This memo tracks a search through 8 crystals that contain cadmium for a minimum direct gap of 0.93 eV, within 0.06 eV. Each candidate is run separately with PBE in FLEUR. We did not relax the structures in this step. That had already been done with LDA. Each candidate's mean atomic mass is known beforehand and is listed here.

| candidate | mean atomic mass (u) |
|---|---|
| CdZnS2 (P-4m2) | 60 |
| CdPbTe2 (P3m1) | 144 |
| Cd2SeS (R3m) | 84 |
| Mg4CdO5 (Immm) | 29 |
| ZnCdSe2 (R3m) | 84 |
| BaCdPF (P4/nmm) | 75 |
| CdTe (wurtzite) | 120 |
| CdS (rock salt) | 72 |

Earlier results for crystals that contain cadmium show that a higher mean atomic mass mostly goes with a smaller minimum direct gap. We use that to guide the choice. Our first run is on Mg4CdO5, which gives 3.09 eV. The result is above target, so a higher mean atomic mass is called for. CdTe has 120 u and comes out at 0.89 eV. So this is the one, and the search ends here.